## Worked example: choosing from crystals that contain nickel by formation energy

We are given 9 crystals that contain nickel and wish to find one whose formation energy lies within 0.03 eV/atom of -1.17 eV/atom. The formation energy is computed for a single candidate at a time, with PBEsol in VASP.

For every candidate the mean atomic mass is known beforehand, as listed here.

```
candidate             mean atomic mass (u)
SrCaNi4As4 (C2/m)                       66
Ni2Pd5Si2Ge2 (P3m1)                     77
NiIr (P3m1)                            125
MnGaNi (P6_3/mmc)                       61
Na2NiCl4 (I4_1/amd)                     35
Co2NiPd2 (R3m)                          78
In2Ni3Sn (P-6m2)                        87
TiCoNiRu (F-43m)                        67
Ni2Si (antifluorite)                    48
```

In earlier results for crystals that contain nickel, those with a higher mean atomic mass have mostly had a higher formation energy, so we choose candidates with this in mind.

The first candidate is TiCoNiRu, whose formation energy comes out at -0.16 eV/atom. Since the value is too high, we choose Na2NiCl4, with a lower mean atomic mass of 35 u, and obtain -1.19 eV/atom. That matches the target of -1.17 eV/atom, so this crystal is the one sought.